### Finding the biaxial strain in the (001) plane at which MgZn6O7 (Imm2) reached a chosen minimum direct gap

We searched for the biaxial strain in the (001) plane at which MgZn6O7 (Imm2) had a minimum direct gap of 1.098 eV, allowing a deviation of 0.002 eV. All runs used PBE+D3(BJ) in SIESTA. We could only run calculations at 0, +1, +2 and +3 %, so we limited the search to these settings.

As a starting point we chose 0 %. The result was 1.103 eV. We had started at one end of the range, and the result there was already too high. Because no setting lay further out on that side, the search could only continue in the other direction. The next run used +2 % and returned 1.055 eV. Between 0 % and +2 % the value had crossed the target. A run at +1 %, between the two, gave 1.099 eV. The value lay within the tolerance, and the search was complete after three runs. An interpolation between the runs put the exact value of 1.098 eV at about +1.02 %.